The question here is at which biaxial strain in the (110) plane the volume per atom of BaSrTi2O6 (P4/mmm) reaches 12.657 Å³, within 0.030 Å³. I answer it with calculations using PBEsol in VASP. Runs are possible only at the following settings: 0, +1.2, +2.4 and +3.6 %.

At 0 % the result is 12.240 Å³.

So far the result is too low. It is known that stretching a crystal usually gives it more volume. That points to +2.4 % as the next setting, and it gives 12.640 Å³. The result is within the tolerance, so no further runs are needed. The search took two runs in total.